This entry searches 11 indium-doped crystals that contain tin for a substitution energy of 0.311 eV within 0.050 eV, calculating one candidate at a time by PET-OMat-S in UPET 0.3.1.

I list the change in volume per atom of each candidate as found in earlier calculations.

| candidate | crystal structure | defect | change in volume (%) |
|---|---|---|---|
| Ge5Sn | P3m1 | In-doped, cell of 24 atoms | -0.3 |
| ZnHgSn2Sb4 | I-4 | In-doped, cell of 32 atoms | -0.4 |
| Ge9Sn | R3m | In-doped, cell of 40 atoms | -0.2 |
| NaSn2BiO6 | R3 | In-doped, cell of 30 atoms | 1.0 |
| Cu2ZnSnSe4 | I-42m | In-doped, cell of 32 atoms | -0.3 |
| MgZnGeSnO6 | R3 | In-doped, cell of 40 atoms | 1.2 |
| Si3Ge12Sn | Pm | In-doped, cell of 32 atoms | 1.4 |
| SnSiO4 | P-42_1m | In-doped, cell of 24 atoms | 0.9 |
| Ge3SnTe3Se | Pm | In-doped, cell of 32 atoms | -0.6 |
| Si5Sn | P-3m1 | In-doped, cell of 36 atoms | 1.2 |
| SnPb5Se6 | P2/m | In-doped, cell of 24 atoms | -1.3 |

The choice is guided by a trend seen earlier for indium-doped crystals that contain tin. Where the change in volume per atom is larger, the substitution energy is mostly higher as well.

1. In-doped Ge3SnTe3Se comes first and gives -0.047 eV.
2. That is too low, so I turn to a crystal with a larger change in volume per atom: In-doped Ge9Sn, whose change in volume per atom is -0.2 %. It gives 0.297 eV.

The search is complete after two runs, since this is the crystal sought.